Goal: a band gap of 0.482 eV, within 0.060 eV. Candidates: 10 crystals that contain arsenic. Method: WC in Elk 10.4.9, one candidate per run. The geometries used here were relaxed with another method, PBE. Known values of the mean atomic mass for all candidates:

```
candidate  structure  mean atomic mass (u)
LaRu2As2      I4/mmm                  98.2
Ge5As3         Pm-3m                  73.5
GaIn2As2P       Imm2                  80.0
Ga3As2P        I-4m2                  65.0
GaAlAs2         P3m1                  61.6
NdRh2As2      P4/nmm                 100.0
Al3As2P        I-4m2                  43.6
K2Ca2SbAs       P4mm                  59.2
Al2AsP          P3m1                  40.0
Cd2AsCl         P3m1                  83.8
```

For crystals that contain arsenic, those with a higher mean atomic mass mostly have a smaller band gap. This guides the choice. We begin with GaIn2As2P and get 0.000 eV. That is too low. So a crystal with a lower mean atomic mass is next: GaAlAs2, with 61.6 u. It gives 0.487 eV. This crystal fits. The search stops here.